The lattice parameter a of Cd2TeS (P3m1) depends on the share of Cd replaced by Al, and the task is to find the setting at which it equals 4.3511 Å within 0.0020 Å. All calculations use PBEsol in GPAW. The calculations are possible at the settings 0, 5.56, 12.5 and 25 % and at no others.

The search begins at 0 %, where the result is 4.3375 Å. With the first run at an extreme setting and its value too low, all remaining choices lay on one side. Of these, 12.5 % was taken next. Its result was 4.3507 Å. This result lies close enough to the target, so no further runs are needed.